At which biaxial strain in the (0001) plane does the minimum direct gap of Y2AlInN4 (P3m1) reach 2.05 eV, within 0.01 eV? HSE06@PBE calculations in GPAW answer this. The structures come from a prior relaxation with PBEsol. Runs are possible at -1, -0.5, 0, +0.5 and +1 %, and at no other setting.

The search begins at 0 %, which gives 2.09 eV. Since the value is too high and the direction unknown, we add a run at +0.5 %. It returns 2.07 eV. The last two runs, joined by a straight line, reach the target near +1.00 %. The run at +1 %, the nearest setting, returns 2.05 eV. This matches the target 2.05 eV within the tolerance, so no further run is needed. The search uses three runs.